### Worked problem: a target formation energy among crystals of space group I4/mmm

Question: which of the 10 crystals of space group I4/mmm reaches a formation energy of -0.561 eV/atom, within 0.100 eV/atom? It is answered by calculating one candidate at a time with r2SCAN in the unnamed code.

Given data: the volume per atom of every candidate, taken from earlier calculations.

| candidate | volume per atom (Å³) |
|---|---|
| Hf2Mo | 19.80 |
| ThAu2Si2 | 19.15 |
| La2CuO4 | 14.36 |
| Nb2Mo | 17.12 |
| Y2CuO4 | 12.28 |
| Au2Sn | 20.11 |
| Ce2CuO4 | 13.35 |
| Sc2CuO4 | 10.57 |
| YC2 | 13.93 |
| ZrNi2Si2 | 13.56 |

Guide for the choice: in earlier results for crystals of space group I4/mmm, the formation energy is mostly higher where the volume per atom is larger.

The search begins with Ce2CuO4, which gives -2.953 eV/atom.

To bring the value up, Hf2Mo is taken next, since its volume per atom is larger (19.80 Å³). The result is 0.005 eV/atom.

By a linear estimate from the last two results, the target lies at a volume per atom near 18.57 Å³. Closest among the rest is ThAu2Si2, at 19.15 Å³, which gives -0.578 eV/atom.

That matches the target of -0.561 eV/atom, and the search stops after three runs.